This search looks for the biaxial strain in the (11-20) plane that brings the mean nearest-neighbour distance of Zn6Hg2SeS7 (P3m1) to 2.3875 Å. A deviation of up to 0.0020 Å is accepted. All runs use Stillinger-Weber in LAMMPS 22 Jul 2025. Runs were possible only at the settings -2, -1, 0, +1 and +2 %.

We begin at 0 %. The result is 2.3722 Å.

The result so far is too low. It is known that stretching a crystal usually moves its atoms apart. The next run therefore uses +1 %. It gives 2.3803 Å.

The last two runs suggest, on a straight line, a setting of about +1.9 %. The closest available choice is +2 %, which gives 2.3881 Å.

The result falls within the tolerance. In total, the search took three runs.